## The substitution energy across gallium-doped crystals: locating a target value

Sequential r2SCAN calculations in the unnamed code are used to identify, among 14 gallium-doped crystals, a crystal with a substitution energy of 4.0 eV within 0.2 eV. Earlier calculations give the change in volume per atom of each candidate:

| candidate | crystal structure | defect | change in volume (%) |
|---|---|---|---|
| Ti2Ta2Si3Ge | Pm | Ga-doped, cell of 32 atoms | -0.027 |
| MnAl | P4/mmm | Ga-doped, cell of 32 atoms | 0.067 |
| CoPtO2 | R-3m | Ga-doped, cell of 28 atoms | -0.153 |
| Al2Ru | Fddd | Ga-doped, cell of 48 atoms | 0.022 |
| CdSiAs2 | I-42d | Ga-doped, cell of 40 atoms | -0.152 |
| GeSn2C | Cm | Ga-doped, cell of 36 atoms | -1.558 |
| CuSn | NiAs type | Ga-doped, cell of 32 atoms | -1.201 |
| CdGeAs2 | I-42d | Ga-doped, cell of 32 atoms | -0.061 |
| HfTi2VO8 | Cmm2 | Ga-doped, cell of 24 atoms | 1.018 |
| SiSn2Pb | P2_1/m | Ga-doped, cell of 32 atoms | -2.066 |
| MgZnSiGeO6 | R3 | Ga-doped, cell of 40 atoms | 1.844 |
| MgZn4CdO6 | Cm | Ga-doped, cell of 24 atoms | 0.800 |
| CdSnP2 | I-42d | Ga-doped, cell of 32 atoms | -0.702 |
| AlFeCo2 | Heusler | Ga-doped, cell of 32 atoms | 0.094 |

Previous results for gallium-doped crystals establish a tendency for the substitution energy to be higher where the change in volume per atom is larger. The search makes use of this. Initial candidate: Ga-doped MgZnSiGeO6, with 5.2 eV. Since the result is too high, the next candidate has a smaller change in volume per atom. Ga-doped HfTi2VO8, with 1.018 %, gives 3.9 eV. This crystal is therefore identified as the one sought, and no further candidates are examined.